The question here is what biaxial strain in the (0001) plane brings the density of Si2GeSnO8 (P3) to 2.790 g/cm³, to within 0.005 g/cm³. Calculations with MACE-MPA-0 in MACE 0.3.16 answer it. The settings we could run are 0, +0.8, +1.6 and +2.4 %. Nothing in between was computed.

Run 1 at 0 % comes out at 2.827 g/cm³. Stretching a crystal usually lowers its density. Given that the value is too high, +1.6 % is the sensible next setting, and it gives 2.753 g/cm³. A straight line through the last two runs reaches the target at about +0.80 %. The nearest available setting is +0.8 %, which gives 2.790 g/cm³. Good enough. The search ends here, after three runs in total.